At which pressure does the volume per atom of SrMgHfTiO6 (F-43m) reach 12.204 Å³, within 0.030 Å³? Calculations with PBE in CP2K answer the question. Calculations are available only at 0, 2, 4 and 8 GPa.

The calculation at 4 GPa, the first in the series, gives 12.457 Å³. So far the value is too high. It is known that pressure lowers the volume per atom, and this points to 8 GPa as the next setting. The calculation there gives 12.202 Å³. That is close enough to the target of 12.204 Å³, and the search stops here.